Question: for which thickness of a film with (010) faces is the surface energy of ZrHfN (Cmmm) equal to 2.094 J/m², within 0.004 J/m²? I settle it with calculations at the PBE level in GPAW. Runs are only possible at 3.8, 7.7, 11.5 and 15.4 Å.

A first run at 11.5 Å yields 2.114 J/m². This is too high, and one run does not tell me which way to go, so I try 3.8 Å. It gives 2.037 J/m². The target lies between the results at 3.8 Å and 11.5 Å, so I try 7.7 Å, which lies between them. It gives 2.094 J/m². With this I have met the target of 2.094 J/m² after three runs.